Goal for NiRuSi2 (Pmn2_1): find the share of Si replaced by Al at which its distance to the site's neighbours reaches 2.527 Å, within 0.001 Å. We calculate this with PBE in GPAW. The available settings are limited to 0, 6.25, 12.5 and 25 %, and the answer must be sought among these.

The first run, at 0 %, gives 2.475 Å. First run was at the edge of the available settings, and the value fell short. That leaves only settings on one side to try. Running 6.25 % next: 2.525 Å. Right direction, not far enough yet. Next is 12.5 %: 2.528 Å. Close enough to 2.527 Å, so we're done. By interpolation between runs, 2.527 Å exactly would sit at about 10.42 %.

All runs so far, in the order we ran them:

```
share replaced (%)  mean distance to neighbours (Å)
0                                             2.475
6.25                                          2.525
12.5                                          2.528
```